## Finding the biaxial strain in the (001) plane that gives AlAs (zinc blende) its target band gap

The question for AlAs (zinc blende) is at which biaxial strain in the (001) plane its band gap reaches 1.63 eV, within 0.01 eV. We answer it with r2SCAN calculations in VASP. We can run the calculations at -3, -2, -1 and 0 % and at no other settings.

At −3 %, the first result is 1.54 eV.

The starting run used an end-of-range setting, and the result undershot. Only one side is left to try, so −2 % comes next, with a result of 1.63 eV. Good enough: it is inside the tolerance band around 1.63 eV, so no further runs are needed.